## A target volume per atom among crystals of three elements

Among 14 crystals of three elements, the task is to find a crystal whose volume per atom is 25.2 Å³ to within 0.6 Å³. The volume per atom is calculated with PBE, in the unnamed code, candidate by candidate.

The table gives the known mean atomic mass for every candidate.

```
candidate	structure	mean atomic mass (u)
ZrSi2N4	Pm	29
CoNi2Ru	C2/m	69
GdScO3	P-3m1	50
W2MoSn6	C222	131
TaNbO4	Cmmm	56
ScNbO4	C2/c	34
ZnAl2Se4	I-4	62
BaMgGa4	Pmmm	73
VInO4	Cmmm	38
Mg4CuO5	I4/m	24
AlAuO2	R-3m	64
WMo2O9	Cmmm	43
Al4CuRu	P4/nmm	45
Sb2Te2S	P2_1/m	106
```

Earlier results for crystals of three elements show that those with a higher mean atomic mass mostly have a larger volume per atom, which guides the choice.

1. Candidate one is ZrSi2N4: 12.4 Å³.
2. As the value is below the target, BaMgGa4 is chosen next for its higher mean atomic mass of 73 u. It yields 25.2 Å³.

That matches the target of 25.2 Å³ within the tolerance, so this is the crystal looked for, found after two runs.